## The band gap of films that contain nitrogen and the choice of a candidate

One at a time, candidates from 15 films that contain nitrogen are calculated with LDA in CP2K until one shows a band gap of 0.50 eV, within 0.07 eV. For each candidate the mean nearest-neighbour distance is already known from earlier work of this kind and appears in the table that follows.

```
candidate	crystal structure	film	mean nearest-neighbour distance (Å)
Al3In2N5(001)	–	10 Å, In at the surface	2.01
Ge2SnN4(010)	P2_1/m	6.4 Å	1.79
ZrN(10-10)	NiAs type	11.0 Å	2.22
B3AsN2(100)	Imm2	7.1 Å	1.61
Ga3AsN2(010)	Cmc2_1	8.9 Å	1.97
VN(11-20)	WC type	6.8 Å	1.95
GaInSbN(11-20)	R3m	3.9 Å	2.08
ZrTiN(100)	Pmn2_1	6.4 Å	2.01
V2CN(110)	P4/mmm	10.3 Å	1.97
YSc2N3(010)	Immm	9.3 Å	2.20
Al4Ga3In2N9(010)	–	14 Å, In at the surface	1.91
AlN(110)	zinc blende	9.3 Å	1.83
GaN(110)	zinc blende	6.4 Å	1.88
AlGaB2N4(11-20)	P3m1	4.3 Å	1.57
In2SbN(100)	–	12 Å, N at the surface	2.44
```

Among films that contain nitrogen, a larger mean nearest-neighbour distance has mostly gone together with a smaller band gap in earlier results, and the choice of candidates follows this trend.

1. The calculation for the first candidate, AlGaB2N4(11-20), yields 1.51 eV.
2. To bring the value down, a crystal with a larger mean nearest-neighbour distance is needed. AlN(110), with 1.83 Å, gives 2.84 eV.
3. The value for AlN(110) departs from the target, which the rule of thumb did not predict. The mean nearest-neighbour distance is thus not all that counts, and the search proceeds. Since the value is too high, ZrN(10-10) is chosen next for its larger mean nearest-neighbour distance of 2.22 Å. It yields 0.00 eV.
4. By a linear estimate, a mean nearest-neighbour distance of about 2.15 Å should meet the target. Among the remaining crystals, YSc2N3(010) lies nearest with 2.20 Å. Its result is 0.00 eV.
5. Too low a result calls for a smaller mean nearest-neighbour distance. The choice falls on Al3In2N5(001), whose mean nearest-neighbour distance is 2.01 Å, and it gives 0.51 eV.

The value matches 0.50 eV within the tolerance, so this is the crystal sought.